Our task is to find, among 11 films with (100) faces, a crystal whose electron affinity equals 4.2 eV within 0.1 eV. Calculations with PBE in CP2K are carried out for one candidate at a time. All structures entered the calculations in the form obtained from an earlier relaxation with LDA.

We begin from the values of band gap found in earlier calculations, which are given for each candidate in the table.

```
candidate         crystal structure             film  band gap (eV)
ZrHfO4(100)                    Pmmn            7.1 Å            3.5
LaLuO3(100)                    Pnma            5.9 Å            2.9
RbGaF4(100)                   I-4m2           11.1 Å            5.1
SrTiO3(100)                  I4/mcm            5.4 Å            3.3
HfO2(100)                  P4_2/nmc            3.5 Å            4.1
ScInN2(100)                    C2/m           13.6 Å            1.6
Zr2TeSO2(100)                  P2_1           11.6 Å            1.0
Si3Ge2C(100)                  I-4m2            3.6 Å            0.2
Ga2InAs3(100)                  Imm2            8.1 Å            1.0
Si2GeSn(100)                   Pmma  4.0 Å, H-capped            1.2
Cs2TiIBrCl4(100)               I4mm            7.4 Å            1.6
```

Earlier results for films with (100) faces show that those with a larger band gap mostly have a smaller electron affinity. This guides the choice of the next candidate. The first calculation, for LaLuO3(100), yields an electron affinity of 2.1 eV. As the result is too low, we proceed to Si3Ge2C(100), whose band gap of 0.2 eV is smaller. The calculation gives 4.3 eV. The value is within the tolerance of the target, and this crystal is the one sought.